**Matching a wanted electron affinity within a set of sheets that contain selenium**

This search looks among 9 sheets that contain selenium for one with an electron affinity of 3.56 eV, within 0.07 eV. Candidates are calculated one by one with r2SCAN in VASP. All structures come from an earlier relaxation with PBE+D3(BJ).

We start from known values of the band gap. Earlier calculations give them for all candidates, as listed below.

```
candidate,form,band gap (eV)
GaSe,single layer,2.5
W5Se4S6,single layer,1.9
MoSe2,5 layers,0.9
WMoSe2S2,single layer,1.8
Zr2Hf2Se3S5,single layer,0.9
Bi2TeSe2,3 layers,0.9
ZrSe2,5 layers,0.5
GeSn2Se6,2 layers,0.6
Sb2Se3,single layer,1.0
```

Among sheets that contain selenium, a larger band gap mostly goes with a smaller electron affinity. This follows from earlier results and guides the search. First, Bi2TeSe2 is calculated. The result is 4.75 eV. This is too high, so the next candidate has a larger band gap: W5Se4S6, with 1.9 eV. It gives 3.65 eV. The value exceeds the target. GaSe, whose band gap is larger at 2.5 eV, is calculated next. It gives 3.59 eV. This crystal meets the target. The search took three runs.